## On the share of Se replaced by Sb required for a chosen lattice parameter a in HfSeS (Cm)

This study identifies, by calculation, the share of Se replaced by Sb required for the lattice parameter a of HfSeS (Cm) to equal 6.358 Å within 0.001 Å. All runs use PET-OMat-S+D3(BJ) as implemented in UPET 0.3.1. The settings considered here are limited to 0, 5.56, 11.11 and 16.67 %.

The search begins at 5.56 %, where the value is 6.355 Å. The value so far is below the target. To establish the direction of change, a second run is made at 16.67 %, returning 6.372 Å. The results at 5.56 % and 16.67 % bracket the target. A run at 11.11 %, lying between the two, returns 6.358 Å. Agreement with 6.358 Å is thus achieved within the tolerance, concluding the search after three runs.